This section follows a search among 11 nitrogen-doped crystals for a gap between filled and empty levels of 1.042 eV, within 0.050 eV, in which the candidates are calculated one at a time with PBEsol in VASP 6.6.1. For each of the candidates, the change in volume per atom has been determined in previous calculations. The values are as follows.

```
candidate  crystal structure                                                            defect  change in volume (%)
Si7Ge                     Pm                                         N-doped, cell of 32 atoms                -4.613
CoSbS                  P2_13                                         N-doped, cell of 24 atoms                -2.426
SnC              zinc blende                                         N-doped, cell of 32 atoms                 0.125
KTaO3       cubic perovskite                                         N-doped, cell of 40 atoms                 0.560
TiO2                P4_2/mnm                                         N-doped, cell of 24 atoms                 0.673
PtS                 P4_2/mmc  N-doped, −1% biaxial strain in the (001) plane, cell of 32 atoms                -1.194
ZnSiO3                  Imm2                                         N-doped, cell of 30 atoms                 0.578
Rb3NbO8                I-42m                                         N-doped, cell of 24 atoms                 1.080
SiO2                      P1                                         N-doped, cell of 24 atoms                 0.317
ScAl2GaO6               Imm2                                         N-doped, cell of 40 atoms                 0.892
TaNbO5                Pmc2_1                                         N-doped, cell of 28 atoms                -0.219
```

Earlier results for nitrogen-doped crystals show that those with a larger change in volume per atom mostly have a larger gap between filled and empty levels as well, and this guides the choice among the candidates. We begin with N-doped CoSbS, for which the calculation gives 0.000 eV. This is too low, so a crystal with a larger change in volume per atom comes next: N-doped Rb3NbO8, whose change in volume per atom is 1.080 %. It gives 1.331 eV. Joining the last two results by a straight line suggests a change in volume per atom of about 0.319 % for the target. Among the crystals not yet calculated, N-doped SiO2, with 0.317 %, lies nearest, and its result is 1.035 eV. With this value inside the tolerance, the crystal in question has been found.